Tuning the formation energy of GaAl3N4 (Pm) by share of Al replaced by Sc

The task in this entry is to find the share of Al replaced by Sc at which the formation energy of GaAl3N4 (Pm) comes to -1.239 eV/atom, with a tolerance of 0.010 eV/atom. I use PBE in Quantum ESPRESSO. For this question I am restricted to runs at 0, 33.3, 66.7 and 100 %.

The first run, at 33.3 %, gives -1.167 eV/atom. The value is above the target. A single run does not tell me the direction, so I try 66.7 % next and get -1.244 eV/atom. This result lies close enough to -1.239 eV/atom, and the search ends after two runs. The runs, interpolated, place the exact value -1.239 eV/atom near 64.5 %.